## Biaxial strain in the (0001) plane as a control parameter for the density of AlGaIn2O6 (P-6m2)

This section determines which biaxial strain in the (0001) plane brings the density of AlGaIn2O6 (P-6m2) to 6.45 g/cm³ within 0.02 g/cm³, using LDA in GPAW 26.7.0. Calculations are available only at -4.5, -3, -1.5 and 0 %.

The search starts at 0 %, where the result is 6.36 g/cm³.

So far the value is too low. It is known that stretching a crystal usually lowers its density. The next run accordingly used -1.5 % and obtained 6.46 g/cm³. This satisfies the tolerance around the target 6.45 g/cm³, and the search concludes after two runs.